Locating the share of Si replaced by Ge that yields a desired transverse speed of sound for Mg2Si (antifluorite)

At which share of Si replaced by Ge does the transverse speed of sound of Mg2Si (antifluorite) reach 4.62 km/s, within 0.05 km/s? We answer this with LDA calculations in SIESTA 5.4.2. Runs can be carried out only at 0, 25, 50, 75 and 100 %, with no intermediate settings.

At 100 %, the initial calculation yields 3.88 km/s.

The first run used a setting at one end of the available range and gave a value below the target, so only settings on one side remain. The next run, at 50 %, gives 4.31 km/s.

A straight line through the last two runs reaches the target at about 14 %. The nearest available setting, 25 %, gives 4.59 km/s.

The result is close enough to the target of 4.62 km/s, so no further runs are needed.